Screening crystals with the bcc structure by elastic constant C12

This section searches 12 crystals with the bcc structure for an elastic constant C12 of 38.1 GPa within 8.0 GPa. Each candidate is calculated in turn with PBE in VASP 6.6.1. Previous calculations already determine the volume per atom for every candidate, which the table summarises.

| candidate | volume per atom (Å³) |
|---|---|
| K | 73.49 |
| Sc | 24.87 |
| Ca | 42.11 |
| Rb | 90.71 |
| Co | 11.04 |
| Tl | 31.38 |
| Ru | 14.23 |
| Ta | 18.28 |
| Ba | 63.08 |
| Au | 18.01 |
| Cr | 11.39 |
| Pd | 15.44 |

Earlier results for crystals with the bcc structure show that those with a larger volume per atom mostly have a lower elastic constant C12. This guides the choice of candidates.

Our first calculation, for Ba, gives an elastic constant C12 of 7.4 GPa. The result is too low. A smaller volume per atom points to Ca, with 42.11 Å³, and the calculation gives 17.8 GPa. The value falls short of the target, so we move to Sc, whose volume per atom of 24.87 Å³ is smaller. It gives 53.2 GPa. A linear estimate from the last two results places the target near a volume per atom of 32.22 Å³. The nearest remaining candidate is Tl (31.38 Å³), which yields 24.6 GPa. None of the untried candidates has a volume per atom between 24.87 Å³ and 31.38 Å³, the range in which the results so far and the search rule place the wanted crystal. The search therefore ends after four runs without finding it. The closest value belongs to Tl, at 24.6 GPa.